Finding the biaxial strain in the (001) plane at which HfO2 (P4_2/nmc) reached a chosen band gap

This search looked for the biaxial strain in the (001) plane that gave HfO2 (P4_2/nmc) a band gap of 6.314 eV, within 0.004 eV. The band gap was calculated with HSE06@PBE, using GPAW 26.7.0. The atomic positions and cell shapes came from an earlier relaxation with PBEsol. Because runs were possible at -3.6, -2.4, -1.2 and 0 % only, the search was restricted to this set of settings.

I started at 0 %, which gave 6.327 eV. With the first result too high at the outermost setting, only one direction was left to search. I then ran -2.4 %, and it gave 6.272 eV.

With the target between the results at -2.4 % and 0 %, the next setting was -1.2 %, between those two. The run gave 6.305 eV. The search stopped with no setting inside the tolerance. Between the neighbouring settings -1.2 % and 0 % the result passed 6.314 eV, but neither point was near enough. The closest was -1.2 %, which gave 6.305 eV. Drawing a straight line between the two results gave roughly -0.7 % for the target.